The task is to find the share of As replaced by Sb at which BAs (zinc blende) has a maximum zone-centre vibration frequency of 678 cm⁻¹, within 4 cm⁻¹. For this, calculations are made with PET-OMAD-S in UPET 0.3.1. For this question, the settings at which runs can be carried out are 0, 33.3, 66.7, 83.3 and 100 %, and no others.

First, the calculation is run at 0 %, giving 697 cm⁻¹.

The first run was made at an end of the range, and the value obtained was too high. Only the settings on one side therefore remain, so 33.3 % is tried next. It gives 676 cm⁻¹.

The difference from the target, 678 cm⁻¹, is now within the tolerance, so the search can be ended.